Finding the strain along [001] under uniaxial stress that gives ZrHf3O8 (P-42m) a target mean nearest-neighbour distance

The goal is the strain along [001] under uniaxial stress that brings the mean nearest-neighbour distance of ZrHf3O8 (P-42m) to 2.053 Å, within 0.001 Å. We calculate with PET-MAD-S 1.6 in UPET 0.3.1. The data set contains runs at -2, -1, 0, +1 and +2 % only.

At +1 %, the first calculation yields 2.056 Å. The value lies above the target. A single run cannot tell the direction, so we try +2 % next and obtain 2.053 Å. This lies within the tolerance, so the search stops.